**Pressure needed to reach a target volume per atom for La2ScTiO6 (P4/mmm)**

For La2ScTiO6 (P4/mmm), runs with PET-OMat-S in UPET 0.3.1 search for the pressure that brings the volume per atom to 12.68 Å³, within 0.03 Å³. Runs are possible only at 0, 2, 4 and 8 GPa.

At 0 GPa, the first run gives 12.97 Å³. The value so far is too high. Since pressure lowers the volume per atom, the next run moves to 4 GPa, which gives 12.68 Å³. This falls within the tolerance, so the search for 12.68 Å³ ends with two runs.